We wanted to find the pressure at which InAg3 (Cu3Au type) had a mean nearest-neighbour distance of 2.915 Å, give or take 0.003 Å. For that we ran r2SCAN+D3(BJ) in VASP. Only the settings 0, 2.5, 5 and 7.5 GPa are admissible for the calculations.

The first run, at 0 GPa, gave 2.940 Å. Since pressure usually brings the atoms closer together, and our value was too high, we went to 5 GPa next. It came out at 2.897 Å.

A straight line through the last two runs reached the target at about 2.9 GPa. The nearest setting available was 2.5 GPa, and it gave 2.916 Å. That was within the tolerance, so we stopped there.